Finding the pressure that gives HfSnO4 (R-3m) a chosen volume per atom

For HfSnO4 (R-3m), a volume per atom of 10.662 Å³ is targeted, with a tolerance of 0.020 Å³. The pressure is varied, and each setting is calculated with PBEsol in VASP 6.6.1. The available runs cover the settings 0, 2.5, 5 and 7.5 GPa. No other setting can be run.

The search begins at 0 GPa, which gives 10.780 Å³. The last result was too high. The correction follows from the fact that pressure lowers the volume per atom. The next run was made at 2.5 GPa. This gave 10.669 Å³. With this result, the target of 10.662 Å³ is met within the tolerance. The search is complete.